A crystal with a band gap of 4.661 eV, within a tolerance of 0.200 eV, is sought among 11 crystals of space group C2. Calculations are performed one crystal at a time, with revTPSS in VASP. These calculations start from structures relaxed with a different method, PBEsol. The table below lists the candidates together with their mean atomic mass, which is available beforehand.

```
candidate    mean atomic mass (u)
Ga2Ag2SeS3                  66.29
Mg2Cd2Te3Se                 91.90
SiGeSn2O8                   38.84
LaScSi2O7                   32.00
Si3Ge3N8                    29.59
Mg2Cd2TeSe3                 79.74
CsRbRe2N4F4                 60.23
Cu2IN                       67.00
LaAlSi2O7                   30.37
V4Si7Ge                     39.42
W2MoSiGe5                   94.98
```

Earlier results for crystals of space group C2 show that those with a higher mean atomic mass mostly have a smaller band gap. This is used to guide the choice of candidates.

Starting with Cu2IN, a value of 0.000 eV was obtained. To bring the value up, the next pick had a lower mean atomic mass. It was LaAlSi2O7, whose mean atomic mass was 30.37 u, and the result was 4.771 eV. The result lies within the tolerance, and the crystal is taken as the one that was looked for.